Search over strain along [001] under uniaxial stress for a chosen volume per atom of InAgS2 (P-4m2)

The aim is to find the strain along [001] under uniaxial stress that brings the volume per atom of InAgS2 (P-4m2) to 24.42 Å³, with a tolerance of 0.01 Å³. Runs were done with r2SCAN in VASP. It should be kept in mind that calculations are possible at -3.6, -2.4, -1.2 and 0 % and at no other settings.

Starting at 0 %, the result is 24.52 Å³. The value so far is too high. Since stretching a crystal usually gives it more volume, the next run uses -1.2 %, which gives 24.47 Å³. A linear estimate from the last two runs puts the target at about -2.4 %. The closest setting available, -2.4 %, was used and gives 24.42 Å³. This falls within the tolerance, so the search is complete after three runs.